### Selecting from point defects in crystals that contain palladium by substitution energy

The search covers 8 point defects in crystals that contain palladium, with a substitution energy of 1.0 eV, within 0.1 eV, as the aim. One candidate at a time is calculated with PBE+D3(BJ) in VASP 6.6.1. The change in volume per atom of each candidate, known from earlier calculations, is listed below.

\begin{tabular}{lrrr}
\hline
candidate & crystal structure & defect & change in volume (\%) \\
\hline
PdPtTe2S2 & Pm & Cl-doped, cell of 24 atoms & -0.18 \\
Pd3P2S8 & P-3m1 & Sb-doped, cell of 26 atoms & 2.78 \\
PdPtTe2 & R3m & P-doped, cell of 28 atoms & -1.78 \\
Ta2PdS6 & C2/m & Sb-doped, cell of 27 atoms & 1.25 \\
PdBi2 & I4/mmm & Sb-doped, −1.2\% biaxial strain in the (001) plane, cell of 27 atoms & -0.42 \\
Ta2PdBr3N3 & Cm & Te-doped, cell of 27 atoms & 0.40 \\
TiPd2Te4Se2 & P3m1 & P-doped, cell of 36 atoms & -1.07 \\
ZrPdWS6 & Cm & Bi-doped, cell of 27 atoms & 1.62 \\
\hline
\end{tabular}

For point defects in crystals that contain palladium, earlier results show that a larger change in volume per atom mostly goes with a higher substitution energy, and this guides the choice. First, Sb-doped PdBi2 is calculated, giving 0.0 eV. Since the result is too low, Bi-doped ZrPdWS6 is taken next, with its larger change in volume per atom of 1.62 %. It gives 1.0 eV. This crystal is therefore the one sought, found after two runs.